In this example we want to find the strain along [010] under uniaxial stress at which the transverse strain of Ge2N2O (Cmc2_1) comes to −0.34 %, within 0.03 %. We answer this with calculations using PET-OMat-S in UPET 0.3.1. Only -2, -1, +1 and +2 % are available as settings for the runs, and any answer must be chosen from among them.

The first run is made at +1 % and gives a value of −0.12 %.

Because the current value is too high, we need to push it the other way. Here a basic physical fact helps: a crystal that is stretched in one direction usually shrinks across it. Following it, we choose +2 % and obtain −0.34 %.

This is close enough to −0.34 % to count as a match, so no further runs are needed. In total we made two runs.